## Finding the pressure that gives NbMoSe4 (P-6m2) the wanted mean nearest-neighbour distance

At which pressure does the mean nearest-neighbour distance of NbMoSe4 (P-6m2) reach 2.5489 Å, within 0.0020 Å? To answer this, we ran PBE+D3(BJ) calculations in GPAW. Runs exist for 0, 2, 4, 6 and 8 GPa and for no other settings.

We start at 0 GPa, which gives 2.5583 Å. So far the result is too high. We know that pressure usually brings the atoms closer together, so the search moves to 2 GPa. That run gives 2.5486 Å. That counts as a match for the target, and the search ends here after two runs.